Finding the biaxial strain in the (001) plane that gives ZrO2 (P2_1/c) a chosen in-plane stress

The task is to find the biaxial strain in the (001) plane at which ZrO2 (P2_1/c) has an in-plane stress of 10.962 GPa, give or take 1.000 GPa. We use rigid-ion Morse in LAMMPS and try one setting after another. Only -3, -1.5, +1.5 and +3 % are available as settings for the runs, and any answer must be chosen from among them.

Our first calculation, at +1.5 %, yields 7.842 GPa.

With a value that is too low, we can use what physics tells us to pick the next setting. In this case more stretching needs more tensile stress, which points toward +3 %, and that setting gives 15.007 GPa. The search stops at this point because the target 10.962 GPa falls between the results of the neighbouring settings +1.5 % and +3 %, and both lie outside the tolerance. The closer one is +1.5 %, giving 7.842 GPa. Interpolating along a straight line between the two results places the target at about +2.2 %.